At which share of N replaced by F does the distance to the site's neighbours of NbN (NiAs type) come to 2.2181 Å, within 0.0200 Å? Calculations with r2SCAN in the unnamed code answer the question. For this question, the data set offers runs at 0, 5.56, 12.5 and 25 % and nowhere else.

At 5.56 %, the first calculation yields 2.3195 Å. Too high, but one run leaves the direction unknown. We therefore run at 0 %, which yields 2.2105 Å. The target, 2.2181 Å, is reached within the tolerance, and the search stops.